The maximum zone-centre phonon frequency without LO shift of YSc2N3 (Immm) is to reach 551 cm⁻¹, within 1 cm⁻¹, by a suitable choice of strain along [100] under uniaxial stress. Calculations with PBEsol in VASP find it. Runs are possible only at -0.5, 0, +0.5 and +1 %.

We begin at 0 % and obtain 547 cm⁻¹. The value is below the target, but one point gives no direction. A second run at +1 % gives 539 cm⁻¹. The last two runs, joined by a straight line, meet the target at about -0.50 %. At -0.5 %, the nearest setting, the result is 551 cm⁻¹. Close enough to 551 cm⁻¹, within the tolerance. Done.